Which of 11 crystals of space group P3m1 has a mean nearest-neighbour distance of 2.505 Å, within 0.030 Å? We calculate the mean nearest-neighbour distance one candidate at a time with PBE in GPAW.

Known values of mean atomic mass for all candidates:

```
candidate   mean atomic mass (u)
TaNb2WC2                   95.77
Hg2TeSe                   151.94
TiSi7C8                    21.28
InCuAuSn                  123.51
MnCdSe2                    81.32
Si3GeSn2C4                 44.23
Ti3CO8                     23.63
TiAlMo                     56.93
TiTaCo                     95.92
Si7PbC8                    31.24
Nb3VSiC3                   49.22
```

Among crystals of space group P3m1, a higher mean atomic mass has mostly gone with a larger mean nearest-neighbour distance in earlier results, and the search uses this as a guide. We start with Si3GeSn2C4, which gives 2.042 Å. Below target, so we choose a higher mean atomic mass. TaNb2WC2 (95.77 u) gives 2.170 Å. Since the result falls short, the next pick has a higher mean atomic mass: InCuAuSn at 123.51 u, yielding 2.712 Å. With the result too high, we turn to TiTaCo, which has a lower mean atomic mass (95.92 u). Result: 2.615 Å. In short, no crystal was found for the target of 2.505 Å after four runs. Judging by the results and the search rule, the mean atomic mass should lie between 95.77 u and 95.92 u, and no candidate left untried lies there. The closest so far is TiTaCo's 2.615 Å.